Which of 9 crystals that contain lanthanum has an effective hole mass of 1.5 mₑ, within 0.1 mₑ? We calculate the effective hole mass with PBEsol in the unnamed plane-wave code, one candidate at a time.

From earlier calculations we already know the minimum direct gap of every candidate. Here they are:

| candidate | minimum direct gap (eV) |
|---|---|
| LaBiTeO2 (I4mm) | 1.251 |
| NaLaZr2O6 (Amm2) | 3.641 |
| LaYGa2O6 (I-42m) | 3.642 |
| K2La2Si3O10 (I4/mmm) | 3.371 |
| LaSc2BiO6 (R3) | 2.979 |
| LaScAl2O6 (P-3m1) | 3.883 |
| LaScO3 (P-6m2) | 1.932 |
| La2HfPbO6 (R-3) | 2.607 |
| LaLuSe3 (Pnma) | 1.651 |

Earlier results tell us something useful here: among crystals that contain lanthanum, the effective hole mass is mostly larger when the minimum direct gap is larger. The choice of candidates follows this trend.

1. The first candidate is LaSc2BiO6, and its effective hole mass comes out as 9.1 mₑ.
2. Too high. Next is LaBiTeO2, whose minimum direct gap is smaller, at 1.251 eV. Its result is 0.5 mₑ.
3. The last two results, joined by a straight line, point to a minimum direct gap of about 1.452 eV. Among those left, LaLuSe3 is closest at 1.651 eV. It gives 0.4 mₑ.
4. Unexpectedly, LaLuSe3 lands further from the target than before. The minimum direct gap alone does not decide the result. We keep searching. Since we are below the target, we move to a larger minimum direct gap and try LaScO3, with a minimum direct gap of 1.932 eV. This gives 1.5 mₑ.

We are within the tolerance now, so the search stops here with this crystal after four runs.